### Setting the mean nearest-neighbour distance of AlCu (C2/m) through the biaxial strain in the (001) plane

The task is set for AlCu (C2/m). At which biaxial strain in the (001) plane does its mean nearest-neighbour distance come to 2.477 Å, within 0.002 Å? Calculations with PET-OMat-S in UPET are used to answer this. The runs are limited to -2.4, -1.2, 0, +1.2 and +2.4 %.

A first run at 0 % gives 2.464 Å.

+2.4 % is chosen next. The reason is that the current value is too low and stretching a crystal usually moves its atoms apart. The run at +2.4 % gives 2.491 Å.

A straight line through the last two runs reaches the target at about +1.2 %. The nearest available setting is +1.2 %. It gives 2.477 Å.

The tolerance is met, so no further runs are needed.